To find the thickness of a film with (110) faces at which NaBr (rock salt) has a band gap of 3.72 eV (within 0.02 eV), I did a series of PBEsol runs with GPAW 26.7.0. The set-up only allows runs at 4.2, 8.4, 12.5 and 16.7 Å, so I can't check any intermediate values.

The first run, at 16.7 Å, gave 3.65 eV. The opening run took the setting at one limit of the range and fell short. Every remaining candidate therefore lay on one side, and 8.4 Å came next, giving 3.71 eV. That falls within the tolerance, so no further runs were needed.